The aim is to find the pressure that brings the mean nearest-neighbour distance of TaVN2 (P4/mmm) to 2.120 Å, within 0.001 Å. This is done by a sequence of calculations with PBEsol in GPAW 26.7.0. The settings open to calculation are restricted to 0, 2.5, 5 and 10 GPa.

At 0 GPa, the first run yields 2.125 Å. Because the current result is too high and pressure usually brings the atoms closer together, the search proceeds to 5 GPa. The value found there is 2.115 Å. A straight line drawn through the last two points meets the target at about 2.5 GPa. The next run is carried out at the nearest available setting, 2.5 GPa, with the result 2.120 Å. The deviation from the target of 2.120 Å is within the tolerance, so the search stops here, after three runs in all.